**Screening crystals that contain niobium for a target refractive index**

The question is which of 14 crystals that contain niobium has a refractive index of 2.034, within 0.040. The refractive index is calculated for one candidate at a time with PBEsol in VASP. Earlier calculations give the minimum direct gap of each candidate, as listed below.

<table>
<tr><th>candidate</th><th>structure</th><th>minimum direct gap (eV)</th></tr>
<tr><td>ScNbO4</td><td>P-4m2</td><td>2.175</td></tr>
<tr><td>Na3NbS4</td><td>P-43m</td><td>3.035</td></tr>
<tr><td>ZrNbNO3</td><td>P2_1</td><td>2.609</td></tr>
<tr><td>Cs2TaNbO6</td><td>Pmm2</td><td>2.686</td></tr>
<tr><td>CsKNb2O6</td><td>P4/mmm</td><td>1.451</td></tr>
<tr><td>NbAlO4</td><td>P2_12_12</td><td>2.578</td></tr>
<tr><td>Li3NbO8</td><td>I-42m</td><td>2.441</td></tr>
<tr><td>NbGaF8</td><td>Cmmm</td><td>3.501</td></tr>
<tr><td>ScNbF8</td><td>Amm2</td><td>4.200</td></tr>
<tr><td>NbPb2BiO6</td><td>Amm2</td><td>1.744</td></tr>
<tr><td>Mg2NbAlO6</td><td>Fm-3m</td><td>1.655</td></tr>
<tr><td>Ta2NbSbO10</td><td>Pm</td><td>2.223</td></tr>
<tr><td>ScNbO4</td><td>P2/c</td><td>3.571</td></tr>
<tr><td>NbInO4</td><td>P2/c</td><td>3.394</td></tr>
</table>

Guiding the choice is a trend seen in earlier results for crystals that contain niobium, where a larger minimum direct gap mostly goes with a lower refractive index.

A first calculation, for CsKNb2O6, yields a refractive index of 2.669. Since the result is above the target, the next candidate has a larger minimum direct gap. The choice is Cs2TaNbO6 (2.686 eV), which gives 2.034. With this result, the crystal sought has been found.